Which pressure brings the volume per atom of FeNi (P4/mmm) to 10.23 Å³, give or take 0.04 Å³? The answer comes from PET-OMat-S calculations in UPET. No values are stored for settings other than 0, 3, 6 and 9 GPa.

The first run, at 3 GPa, gives 11.00 Å³.
So far the result is too high, and pressure lowers the volume per atom. This points to 6 GPa as the next setting. It gives 10.25 Å³.
Since this lies within the tolerance of the target, no further runs are needed.